We seek the thickness of a film with (11-20) faces at which the surface energy of B2PN (R3m) equals 0.542 J/m² to within 0.020 J/m². The calculations use PBEsol as implemented in VASP. Runs are limited to 4.3, 7.2, 10.1 and 13 Å, and no intermediate settings are available.

We begin at 10.1 Å, which gives 0.586 J/m². As the result is too high and the direction of change is not yet known, a second calculation follows at 4.3 Å. It yields 1.109 J/m². The direction was wrong, so the search continues on the other side, at 13 Å. It yields 0.542 J/m². The result is within the tolerance of the target value, so no further runs are needed.